Which of 11 crystals that contain aluminium has a minimum direct gap of 3.216 eV, within 0.090 eV? To answer this, the minimum direct gap was calculated for one candidate at a time with HSE06@PBE in GPAW. Before these calculations, the structures had been relaxed with PBE.

The table that follows gives the mean atomic mass of each candidate, known in advance.

| candidate | mean atomic mass (u) |
|---|---|
| Al2Se3 (C2/m) | 58.2 |
| CsAlTeSe (Fmmm) | 91.6 |
| AlGa4InN6 (Cm) | 42.1 |
| Al2Ga2InAs5 (Cm) | 68.3 |
| Y2AlGaO6 (R3) | 37.1 |
| YAlGa4N6 (Cm) | 39.9 |
| AlGa5N6 (R3) | 38.3 |
| TaAl3O7 (Cmmm) | 34.0 |
| AlH3Se3 (P2_12_12_1) | 38.1 |
| YAl2InO6 (R32) | 35.4 |
| AlInP2 (P-4m2) | 50.9 |

For crystals that contain aluminium, earlier results indicate that the minimum direct gap is mostly smaller where the mean atomic mass is higher. This relation was used to choose candidates.

1. To begin, AlGa5N6 is taken, giving a minimum direct gap of 3.333 eV.
2. The value lies above the target. The search therefore moves to YAlGa4N6, whose mean atomic mass of 39.9 u is higher, and obtains 3.296 eV.

This crystal is therefore the one sought, and the search ends here.